Here the question is which of 13 crystals that contain tin has a density of 6.6 g/cm³, within 0.2 g/cm³. To answer it, I calculate the density with PBEsol in GPAW, one crystal at a time. The following list shows the mean atomic mass of all candidates, which is available before the search begins.

| candidate | structure | mean atomic mass (u) |
|---|---|---|
| CdSnPb | Fmmm | 146 |
| Co3SnC | Pm-3m | 62 |
| Zn2SnSe3 | Immm | 81 |
| Sr2NbSnO6 | P4/mmm | 48 |
| NiPdSn2 | P2_1/m | 101 |
| Ti4ZnSnC2 | P-6m2 | 50 |
| InAu2Sn2Sb | P-4m2 | 145 |
| Ti3Co3Si2Sn | P-62m | 55 |
| AuSn | NiAs type | 158 |
| SiGeSn2Se4S4 | C2 | 65 |
| Ru4GeSn3 | R3 | 104 |
| Ge4SnPb3 | P-43m | 129 |
| MnCu2Sn | Ama2 | 75 |

Earlier results for crystals that contain tin show that those with a higher mean atomic mass mostly have a higher density. I use this to guide my choice. I begin the search with Co3SnC and obtain a density of 9.3 g/cm³. That is too high, so I turn to a crystal with a lower mean atomic mass: Sr2NbSnO6, whose mean atomic mass is 48 u. It gives 6.1 g/cm³. A straight line through the last two results puts the target at a mean atomic mass of about 50 u. Of the crystals left, Ti4ZnSnC2 comes nearest, with 50 u, and it gives 5.9 g/cm³. The result for Ti4ZnSnC2 moved away from the target, against the rule of thumb, so the mean atomic mass is not all that counts. I carry on with the search. Since the value is too low, I choose a crystal with a higher mean atomic mass, namely Ti3Co3Si2Sn at 55 u. Its result is 6.7 g/cm³. That matches the target of 6.6 g/cm³, and I stop after four runs.